Setting the pressure to obtain a target density for Lu2TlAg (Heusler)

Our question concerns Lu2TlAg (Heusler): what pressure brings its density to 12.516 g/cm³, give or take 0.040 g/cm³? To find out, we run PET-MAD-S 1.6 calculations in UPET. Keep in mind that runs are available only at 0, 1.5, 3, 4.5 and 6 GPa, so the answer has to be one of these values.

At 1.5 GPa, where we start, the calculation gives 11.909 g/cm³. Our current result is too low, and we know that pressure raises the density. This tells us which side of the range to search, and the next run, with 4.5 GPa, gives 12.321 g/cm³. A straight line through the last two runs reaches the target at about 5.9 GPa. The nearest available setting is 6 GPa, and it gives 12.503 g/cm³. The result is within the accepted tolerance, so we can stop.